Picking one of the point defects in crystals that contain germanium by its maximum gap near the Fermi level

Which of 11 point defects in crystals that contain germanium reaches a maximum gap near the Fermi level of 2.4 eV, within 0.1 eV? We compute candidates one by one using r2SCAN in VASP.

Earlier calculations give the distance to the site's neighbours for each candidate, listed in the table below.

```json
[
  {"candidate": "SiGe2", "crystal structure": "I-4m2", "defect": "25% Sb", "mean distance to neighbours (Å)": 2.62},
  {"candidate": "Si9Ge", "crystal structure": "R3m", "defect": "As-doped, cell of 40 atoms", "mean distance to neighbours (Å)": 2.43},
  {"candidate": "SiGe", "crystal structure": "P-6m2", "defect": "In-doped, cell of 36 atoms", "mean distance to neighbours (Å)": 2.55},
  {"candidate": "Si3Ge3N8", "crystal structure": "C2", "defect": "In-doped, cell of 28 atoms", "mean distance to neighbours (Å)": 2.08},
  {"candidate": "GeSnO4", "crystal structure": "Cmmm", "defect": "12.5% Ta", "mean distance to neighbours (Å)": 2.00},
  {"candidate": "Si5GeSnC5", "crystal structure": "R3", "defect": "B-doped, cell of 24 atoms", "mean distance to neighbours (Å)": 1.70},
  {"candidate": "Si11Ge", "crystal structure": "Pmm2", "defect": "Mg-doped, cell of 24 atoms", "mean distance to neighbours (Å)": 2.77},
  {"candidate": "HfGe3O8", "crystal structure": "Cmmm", "defect": "12.5% N", "mean distance to neighbours (Å)": 1.97},
  {"candidate": "SiGe7", "crystal structure": "P-4m2", "defect": "P-doped, cell of 32 atoms", "mean distance to neighbours (Å)": 2.38},
  {"candidate": "CdGeO3", "crystal structure": "R-3c", "defect": "Ga-doped, cell of 40 atoms", "mean distance to neighbours (Å)": 1.98},
  {"candidate": "Si3GeO8", "crystal structure": "Immm", "defect": "Ga-doped, cell of 36 atoms", "mean distance to neighbours (Å)": 1.92}
]
```

For point defects in crystals that contain germanium, earlier results link a larger distance to the site's neighbours to a smaller maximum gap near the Fermi level in most cases. That guides which candidate comes next.

As-doped Si9Ge goes first, with a maximum gap near the Fermi level of 0.3 eV. The result lies below the target. Next is Ga-doped Si3GeO8, whose distance to the site's neighbours is smaller (1.92 Å), and it yields 4.6 eV. We fit a straight line to the last two results and find a distance to the site's neighbours of about 2.18 Å. Among the rest, In-doped Si3Ge3N8 (2.08 Å) is nearest. It gives 2.4 eV. This crystal fits 2.4 eV, so the search closes after three runs.